The aim here is to find the thickness of a film with (001) faces at which the density of states near the Fermi level of TiNbN2 (I4_1/amd) reaches 0.509 states/eV per atom within 0.007 states/eV per atom, using PBEsol calculations in Quantum ESPRESSO 7.5. Runs are available at 4.3, 6.4, 8.6 and 10.7 Å and at no other settings, which means the setting in question can only be one of these.

The search begins at 10.7 Å, where the result is 0.490 states/eV per atom. The first run sat at one end of the available settings, and its value came out too low. That left settings on one side only, so the search moved to 8.6 Å, which gave 0.509 states/eV per atom. The result is within the tolerance of the target, which concludes the search.